We look among 12 point defects in crystals that contain carbon for one whose substitution energy is 3.228 eV, to within 0.200 eV. Each candidate is calculated separately with PBE in VASP 6.6.1.

The table lists the change in volume per atom of every candidate, taken from earlier calculations.

| candidate | crystal structure | defect | change in volume (%) |
|---|---|---|---|
| Si3C2 | R-3m | B-doped, cell of 40 atoms | 1.584 |
| HfTi2C3 | P-3m1 | Sc-doped, cell of 24 atoms | −0.215 |
| TaNbC2 | P-6m2 | Sn-doped, cell of 36 atoms | 1.193 |
| ZrTiC2 | R-3m | Hf-doped, cell of 28 atoms | −0.315 |
| VSiC2 | P3m1 | Al-doped, cell of 36 atoms | 0.746 |
| Hf2CN | P4/mmm | O-doped, cell of 32 atoms | 0.126 |
| Ti5C2N3 | C2/m | Pb-doped, cell of 30 atoms | 3.784 |
| HfMoC | P3m1 | Zr-doped, cell of 27 atoms | 0.277 |
| ZrHf2C3 | Immm | N-doped, cell of 30 atoms | −0.427 |
| Ti3WC4 | R-3m | Mo-doped, cell of 32 atoms | −0.059 |
| Si7Ge2C3 | Cm | In-doped, cell of 36 atoms | 0.981 |
| Hf2TiCN2 | P-3m1 | Zr-doped, cell of 24 atoms | 1.994 |

For point defects in crystals that contain carbon, earlier results point one way: a larger change in volume per atom mostly comes with a higher substitution energy. The choice of candidate follows this. Starting with Pb-doped Ti5C2N3, we get a substitution energy of 9.270 eV. Too high, so we go to a smaller change in volume per atom: Sn-doped TaNbC2 (1.193 %), which gives 3.095 eV. This is the crystal that was sought, with a value matching 3.228 eV.